# Share of Se replaced by S required for a target lattice parameter b of CrGe2Se3 (Immm)

Target: a lattice parameter b of 5.3004 Å for CrGe2Se3 (Immm), within 0.0100 Å, set by share of Se replaced by S. Runs use r2SCAN in VASP. Calculations are available only at 0, 33.3, 66.7 and 100 %.

The search begins at 33.3 %, giving 5.4852 Å. Too high, with no direction known from one run. A second run at 100 % gives 5.2983 Å. The result is within the tolerance, so the search stops here, after two runs.